Calculations with PET-OMat-S+D3(BJ) in UPET are used to find, among 13 crystals that contain silicon, one with a Debye temperature of 322.7 K within 20.0 K. Each calculation treats a single candidate. The mean atomic mass of each candidate is already known and is listed in the following table.

\begin{tabular}{lrr}
\hline
candidate & structure & mean atomic mass (u) \\
\hline
SiGe5N8 & I-4 & 36 \\
Hf3Si6Ge3N16 & P1 & 41 \\
Zr3Si3N8 & R-3m & 34 \\
CdCu2SiTe4 & Ama2 & 97 \\
Cu2HgSiTe4 & Aem2 & 108 \\
Ti3Si3N8 & R-3m & 24 \\
Zr3Si3N8 & P-6 & 34 \\
Mg4SiGeSn2N8 & P1 & 34 \\
ZrPtSi & half-Heusler & 105 \\
ZnSiN2 & R-3m & 30 \\
WMoSi4 & P2 & 65 \\
CdMoSiO6 & P312 & 37 \\
ZrHfSi2S2 & Imma & 65 \\
\hline
\end{tabular}

The selection relies on a trend found earlier for crystals that contain silicon: a higher mean atomic mass mostly accompanies a lower Debye temperature. For Mg4SiGeSn2N8, the first candidate, the calculation gives 556.6 K. The result exceeds the target. The next candidate is therefore WMoSi4, whose mean atomic mass is higher at 65 u. Its result is 588.5 K. Against the expected tendency, WMoSi4 lies further from the target than the previous candidate. The mean atomic mass is thus not the only factor, and the search goes on. Since the value is too high, the search moves to a higher mean atomic mass and takes ZrPtSi (105 u), which yields 333.1 K. With this result the search among the crystals is complete, after three runs.